Search over 10 crystals of two elements for an estimated Vickers hardness of 6 GPa, to within 1 GPa. Calculations: r2SCAN in VASP 6.6.1, one crystal at a time.

Earlier calculations already give the mean nearest-neighbour distance of every candidate. Listed below.

```
candidate,structure,mean nearest-neighbour distance (Å)
Si2Ge,I-4m2,2.38
Si5Ge,P3m1,2.36
Sn5C3,P-43m,2.33
SiC,wurtzite,1.88
GeC,zinc blende,1.98
Si3Sn,P3m1,2.42
BSb,zinc blende,2.28
SiC,zinc blende,1.89
SiSn,zinc blende,2.60
SnC,zinc blende,2.19
```

Guide for the search: among crystals of two elements, the mean nearest-neighbour distance and the estimated Vickers hardness have mostly moved in opposite directions in earlier results, a larger mean nearest-neighbour distance going with a lower estimated Vickers hardness.

Run 1: Si3Sn, with an estimated Vickers hardness of 8 GPa. Going to a larger mean nearest-neighbour distance because the value is too high: SiSn, mean nearest-neighbour distance 2.60 Å, result 6 GPa. This crystal meets the target of 6 GPa. Search ended after two runs.